## The effective electron mass of crystals that contain selenium: a screening study

r2SCAN+D3(BJ)-ATM calculations in the unnamed code, done one candidate at a time, are used to find which of 10 crystals that contain selenium has an effective electron mass within 0.04 mₑ of 0.42 mₑ. From earlier calculations we already know the minimum direct gap of every candidate, as the following table shows.

| candidate | structure | minimum direct gap (eV) |
|---|---|---|
| ZrHf3Se3S5 | Cm | 1.0 |
| SnH20Se2C8Cl4 | P2_1/c | 3.1 |
| Bi4Se3O3 | C2 | 1.4 |
| In2Ag2SeS3 | C2 | 0.7 |
| GaSe | P6_3mc | 1.5 |
| In3BiTe5Se | Cm | 0.5 |
| Ga2Tl2Se3S | P3m1 | 0.5 |
| LaLuSe3 | Pnma | 2.2 |
| MoTeSe | R3m | 1.4 |
| Ga3InTeSe3 | P3m1 | 0.8 |

The choice is guided by earlier results for crystals that contain selenium, in which a larger minimum direct gap mostly goes with a larger effective electron mass. The search begins with Ga2Tl2Se3S, for which the effective electron mass is 0.09 mₑ. This is too low, so we move to a crystal with a larger minimum direct gap: ZrHf3Se3S5, with 1.0 eV. It gives 0.59 mₑ. From a straight line through the two most recent results, the target corresponds to a minimum direct gap of about 0.8 eV. The closest remaining crystal is Ga3InTeSe3 (0.8 eV), with a result of 0.14 mₑ. The outcome of this search is negative. Based on the results in hand and on the rule that steered the choice of candidates, we expected the right crystal to have a minimum direct gap somewhere between 0.8 eV and 1.0 eV. The remaining candidates all lie outside that range, so no further run was set up. Of the crystals computed, ZrHf3Se3S5 gave the nearest value, 0.59 mₑ.